## Searching crystals of three elements for a target mean nearest-neighbour distance

The question is which of 14 crystals of three elements has a mean nearest-neighbour distance of 2.736 Å, within 0.030 Å. The mean nearest-neighbour distance is calculated with PBE+D3(BJ) in VASP, one candidate at a time. The search can draw on the mean atomic mass, which is known for every candidate:

```
candidate  structure  mean atomic mass (u)
GaIn3Te4          Cm                115.57
LuAlO3          P3m1                 49.99
AlInP2         P-3m1                 50.94
Be3CS           P3m1                 14.22
W3MoSe8         Imm2                106.60
MgCdCl4         P2/m                 46.42
PIF4          P4/nmm                 38.98
SnSeS          P-6m2                 76.58
TaBrN          P-3m1                 91.62
CaCdI4          P2/m                110.01
TlHg3O2         Pmma                139.69
GaCuO2          Cmmm                 41.32
PdTeSe          P3m1                104.33
LiTa2S4        P-3m1                 71.01
```

For crystals of three elements, earlier results link a higher mean atomic mass with a larger mean nearest-neighbour distance in most cases, which indicates where to look next.

First, MgCdCl4 is calculated, giving a mean nearest-neighbour distance of 2.537 Å. A value that is too low calls for a higher mean atomic mass, so SnSeS, whose mean atomic mass is 76.58 u, is calculated next, giving 2.725 Å. This crystal is the one sought, which ends the search after two runs.